Question: which of 12 crystals of three elements has a density of 11.4 g/cm³, within 0.3 g/cm³? The density is calculated with r2SCAN in VASP, one candidate at a time.

The mean atomic mass is known for all candidates and is given here.

\begin{tabular}{lr}
\hline
candidate & mean atomic mass (u) \\
\hline
K6Br4O (R-3c) & 51.84 \\
NaBiO3 (R3c) & 55.99 \\
ZrVN2 (R-3m) & 42.55 \\
Pb5Se4S (Immm) & 138.39 \\
Sc5AlN6 (R32) & 27.98 \\
TiCoCu (Imma) & 56.78 \\
In5AgAu4 (Pm) & 146.98 \\
Au2SeO2 (I4/mmm) & 100.98 \\
ZnPbP2 (P-4m2) & 83.63 \\
TiSiGe (C2/c) & 49.53 \\
Si3GeSn2 (Imm2) & 65.72 \\
PbSnS2 (Pmm2) & 97.51 \\
\hline
\end{tabular}

Trend for crystals of three elements: higher mean atomic mass, mostly higher density. Used to guide the search. Starting with K6Br4O gives a density of 2.7 g/cm³. This is too low. The next candidate is In5AgAu4, whose mean atomic mass is higher, at 146.98 u. It gives 11.2 g/cm³. Result: In5AgAu4, with 11.2 g/cm³. This meets the target.